Determination of the share of P replaced by Sb that sets the volume per atom of Na3P (I4/mmm)

At which share of P replaced by Sb does the volume per atom of Na3P (I4/mmm) come to 22.40 Å³, to within 0.30 Å³? Calculations with PBEsol in VASP are used to find out. Runs are limited to 0, 33.3, 66.7 and 100 %.

Run 1 at 66.7 % gives 24.20 Å³.

The value lies above the target. To fix the direction, a further run at 0 % is made. It gives 20.63 Å³.

The linear estimate is 33 %. The next run is therefore at 33.3 %, and it gives 22.39 Å³.

The result is within the tolerance, so no further runs are needed. Total: three runs.